### Search for the biaxial strain in the (0001) plane that yields a specified volume per atom in PbSbAsO6 (P312)

The question addressed here is which biaxial strain in the (0001) plane yields a volume per atom of 13.52 Å³ for PbSbAsO6 (P312), within 0.03 Å³. It is answered by PBEsol calculations in GPAW 26.7.0. Runs can be carried out at -2.4, -1.2, 0, +1.2 and +2.4 % and at no other settings.

A first run at 0 % gives 13.69 Å³.
Because stretching a crystal usually gives it more volume, and the current value is too high, the search was moved to -1.2 %. There, 13.53 Å³ was obtained.
The target value, 13.52 Å³, is thus reached within the tolerance, and the search was stopped.